**Selecting among crystals that contain titanium by elastic constant C33**

To find a crystal among 8 crystals that contain titanium with an elastic constant C33 of 198.4 GPa to within 10.0 GPa, sequential r2SCAN calculations were carried out in the unnamed plane-wave code.

The volume per atom of each candidate, known from earlier calculations, is listed below.

| candidate | volume per atom (Å³) |
|---|---|
| TiTaW2 (P4/mmm) | 16.37 |
| TiNbCN (P3m1) | 10.72 |
| TiAl2Cu (P4/mmm) | 14.45 |
| TiAl2Mo3C2 (P3m1) | 13.29 |
| TiTaAlRh (P4mm) | 15.77 |
| TiB (I4_1/amd) | 10.56 |
| ZrTiC2 (P4/mmm) | 11.72 |
| HfTiC2 (P4/mmm) | 11.40 |

Among crystals that contain titanium, a larger volume per atom had mostly gone with a lower elastic constant C33 in earlier results, and this was used to select the next candidate.

1. The first candidate was TiB, with a calculated elastic constant C33 of 450.6 GPa.
2. Since the value exceeded the target, the next candidate was chosen with a larger volume per atom. The calculation for TiAl2Cu (14.45 Å³) yielded 197.5 GPa.

This crystal was therefore identified as the one sought, and the search ended after two runs.